Which of 13 crystals that contain platinum has a Debye temperature of 199.66 K, within 8.00 K? The Debye temperature is calculated with PET-MAD-S 1.6 in UPET 0.3.1 for one candidate at a time.

The volume per atom of each candidate is known from earlier calculations:

```
candidate              volume per atom (Å³)
PtGe4Te3Se2 (Cm)                       24.0
HfPtSi (half-Heusler)                  18.6
InPt3 (Cu3Au type)                     16.2
AgPt (P4/mmm)                          16.2
Sr2AgPt (R3m)                          35.1
PdPtSi2 (Cc)                           14.9
Y2PdPtBi2 (R3m)                        24.9
BaPtPb (P2_13)                         32.4
AgPtW3Mo3 (Pmmm)                       15.6
AlPtMo6 (Pm-3)                         15.3
La3Pt3Sb4 (I-43d)                      25.2
Pt3IrSi4 (Pm)                          14.9
CoPtSeO (R3m)                          13.6
```

Guide for the choice: in earlier results on crystals that contain platinum, those with a larger volume per atom mostly had a lower Debye temperature. AlPtMo6 is calculated first: 464.31 K. Too high. Next is Sr2AgPt, with the larger volume per atom of 35.1 Å³, giving 158.18 K. A straight line through the last two results puts the target at a volume per atom of about 32.4 Å³. Nearest among those left: BaPtPb (32.4 Å³), giving 115.72 K. BaPtPb moves the value away from the target. The rule of thumb fails here, and volume per atom is not the only factor. The search continues. Since the result falls short of the target, the next choice is La3Pt3Sb4, whose volume per atom of 25.2 Å³ is smaller. It yields 202.07 K. This crystal matches the target of 199.66 K. The search ends after four runs.